The task is to find which of 9 films that contain iodine has an ionisation energy of 6.525 eV, to within 0.060 eV. The ionisation energy is calculated for one candidate at a time with HSEsol in VASP. The geometries used here are those obtained from an earlier relaxation with PBEsol. The band gap of each candidate is known from earlier calculations and is listed below.

```
candidate        crystal structure                     film  band gap (eV)
Na4H2ICl(11-20)                  –    7 Å, I at the surface            4.3
In3Au2I5(001)                    –  12 Å, Au at the surface            1.7
Li3ICl2(100)                I4/mmm                   11.6 Å            4.2
LuCuIN(11-20)                 P3m1                    7.4 Å            2.4
InI(001)                         –  12 Å, In at the surface            2.0
In3Tl2I5(001)                    –  12 Å, Tl at the surface            2.0
NaI(110)                 rock salt                    4.5 Å            4.4
K2In3I5(001)                     –   12 Å, K at the surface            2.6
KNaI2(11-20)                  R-3m                    9.4 Å            4.4
```

Earlier results for films that contain iodine show that those with a larger band gap mostly have a higher ionisation energy. This guides the choice of candidates.

Starting with LuCuIN(11-20), the ionisation energy comes out at 4.706 eV. This is below the target, so a crystal with a larger band gap was chosen next: NaI(110), whose band gap is 4.4 eV. It gives 6.550 eV. This crystal fits the target, and the search stops here.